Screening crystals that contain hydrogen for a target minimum direct gap

Candidates: 12 crystals that contain hydrogen. Target minimum direct gap 4.7 eV ± 0.2 eV. One calculation per candidate, HSE06, VASP 6.6.1. Relaxation was done separately, with PBE.

Listed below: candidates and mean atomic mass (known beforehand).

\begin{tabular}{lrr}
\hline
candidate & structure & mean atomic mass (u) \\
\hline
LaHS & P4/nmm & 57.3 \\
BaSrH4 & P4/mmm & 38.2 \\
BaHCl & P4/nmm & 57.9 \\
CsH & CsCl type & 67.0 \\
RbBH4 & F-43m & 16.7 \\
BaTiH2Se2 & Pmm2 & 57.5 \\
Ba2NaLiPd2H6 & P-3m1 & 43.6 \\
K2PtH6 & Fm-3m & 31.0 \\
NaHO & P4/nmm & 13.3 \\
NaAgH2S2 & Pccm & 32.8 \\
RbLi2H3 & P-3m1 & 17.1 \\
BaTiTe2H2 & Pmm2 & 73.7 \\
\hline
\end{tabular}

The choice of candidates relies on earlier results for crystals that contain hydrogen, in which a higher mean atomic mass has mostly come with a smaller minimum direct gap. Start with NaAgH2S2: 3.2 eV. To bring the result up, RbLi2H3 is calculated next, with a lower mean atomic mass of 17.1 u. It gives 3.5 eV. This is too low, so the next candidate has a lower mean atomic mass: NaHO, with 13.3 u. It gives 4.5 eV. Accepted as the crystal looked for. Total: three runs.